Target: a density of 9.32 g/cm³ ± 0.01 g/cm³ for Cu2AgSn (Pmn2_1). Parameter varied: biaxial strain in the (001) plane. Method: PBEsol, SIESTA. Calculations can be carried out at the following settings only: -1, -0.5, 0, +0.5 and +1 %.

Run 1, at 0 %, gives 9.42 g/cm³.

The current result is too high. It is known that stretching a crystal usually lowers its density, so the search moves to +1 %, where the value is 9.32 g/cm³. With this result inside the tolerance, the search is concluded.